### A target density among crystals of space group P6/mmm

Goal: among 14 crystals of space group P6/mmm, find one whose density is 1.8 g/cm³ within 0.2 g/cm³. Method: PBE calculations in the unnamed code, one candidate after another.

For every candidate, the mean atomic mass is already known. It is listed in the table below.

```
candidate  mean atomic mass (u)
BiS                       120.5
SbP2                       61.2
Ca2Zr2N                    55.3
NaBe5H                      9.9
MgHf2O                     99.3
Ba2TaS4                    83.4
HfSi2B2                    51.3
GeAs5                      74.5
Na2Al2O                    23.2
KRu4                       88.7
Sr3ZnGa2                   77.9
BP4                        26.9
OsC3                       56.6
Si8N                       26.5
```

Among crystals of space group P6/mmm, a higher mean atomic mass mostly goes with a higher density, as earlier results show. We use this to choose among the candidates.

Candidate 1 is Sr3ZnGa2, with a calculated density of 3.0 g/cm³.

This is too high, so the next candidate should have a lower mean atomic mass. We take SbP2, whose mean atomic mass is 61.2 u. It gives 5.2 g/cm³.

For SbP2, the value went the wrong way, contrary to the rule of thumb. This shows that the mean atomic mass is not the only factor. We continue. To lower the result, we choose a lower mean atomic mass. The candidate Na2Al2O (23.2 u) gives 1.7 g/cm³.

This crystal meets the target of 1.8 g/cm³ within the tolerance. The search ends here, after three runs.